Problem: which of 10 crystals that contain chromium has a formation energy of -2.660 eV/atom, within 0.090 eV/atom? The formation energy is calculated with PBE in Quantum ESPRESSO, one candidate at a time.

The mean nearest-neighbour distance of each candidate is known from earlier calculations:

| candidate | mean nearest-neighbour distance (Å) |
|---|---|
| Cs2CrAgCl6 (P-3m1) | 2.68 |
| LaCrO3 (cubic perovskite) | 2.11 |
| LaCrPO (P4/nmm) | 2.36 |
| CrFe3O6 (R3) | 1.94 |
| CrFeCo2P2 (P-62m) | 2.23 |
| CrN (rock salt) | 2.07 |
| CrSb (NiAs type) | 2.75 |
| KLaCrO4 (I4mm) | 2.10 |
| CrFeNi3Pt3 (P-4m2) | 2.60 |
| TaCr2 (cubic Laves) | 2.59 |

For crystals that contain chromium, earlier results suggest that a larger mean nearest-neighbour distance mostly comes with a higher formation energy. The candidates are picked with this in mind.

Candidate one, LaCrPO, has a formation energy of -1.887 eV/atom.

Too high. Next is LaCrO3, chosen for its smaller mean nearest-neighbour distance of 2.11 Å, and it gives -2.715 eV/atom.

That matches the target of -2.660 eV/atom, and the search stops after two runs.